For Ba2BiSbO6 (Fm-3m), we look for the biaxial strain in the (001) plane that gives a volume per atom of 16.4 Å³, to within 0.1 Å³. Each run is an r2SCAN calculation in VASP 6.6.1. We can carry out runs at -1.2, 0, +1.2 and +2.4 % and at no other settings.

We begin at 0 % and obtain 15.8 Å³. So far the value is too low. Physics gives a clear hint here: stretching a crystal usually gives it more volume. Following that hint, we move to +2.4 % and obtain 16.4 Å³. This is within the tolerance, and the search ends here after two runs.